The aim of this search is to find the pressure at which the density of Rb12IBr10Cl (C2/m) reaches 4.345 g/cm³, within 0.040 g/cm³. Each setting is checked by a calculation with PBEsol in GPAW. Runs are possible only at the following settings: 0, 1.5, 3 and 4.5 GPa.

Starting at 0 GPa, the workflow obtains 4.032 g/cm³. The value obtained so far is too low. Because pressure raises the density, the search moves to 3 GPa, which gives 4.581 g/cm³. The linear estimate from the last two runs is about 1.7 GPa. Taking the nearest available setting, 1.5 GPa, the calculation gives 4.339 g/cm³. This result lies within the tolerance around the target of 4.345 g/cm³, so the search stops here after three runs.

Taken together, the runs described in this section are summarised below in the order in which they were made.

```
pressure (GPa)  density (g/cm³)
0                         4.032
3                         4.581
1.5                       4.339
```